Identifying a crystal with a prescribed density among crystals of space group Pmn2_1

Among 9 crystals of space group Pmn2_1, one with a density of 3.8 g/cm³ within 0.2 g/cm³ is sought. Candidates are calculated one after the other with PBE using VASP 6.6.1. The following table lists the known mean atomic mass of each candidate.

| candidate | mean atomic mass (u) |
|---|---|
| HfCo2MoSi2 | 74.7 |
| Li2MgSiS4 | 24.3 |
| CdPbSe2 | 119.4 |
| MgPbF4 | 51.2 |
| Mn3O2F4 | 30.3 |
| CaPbH4 | 41.9 |
| CoNiGe2 | 65.7 |
| PdRuSiGe | 77.1 |
| Li2AlCuN2 | 22.1 |

Earlier results for crystals of space group Pmn2_1 show that those with a higher mean atomic mass mostly also have a higher density. This tendency guides the choice of candidates here. The first candidate is CoNiGe2, with a density of 8.1 g/cm³. The result is above the target, which points to a crystal with a lower mean atomic mass. For Li2AlCuN2, with a mean atomic mass of 22.1 u, the value obtained is 3.8 g/cm³. The target is met by Li2AlCuN2, at 3.8 g/cm³, after two runs in total.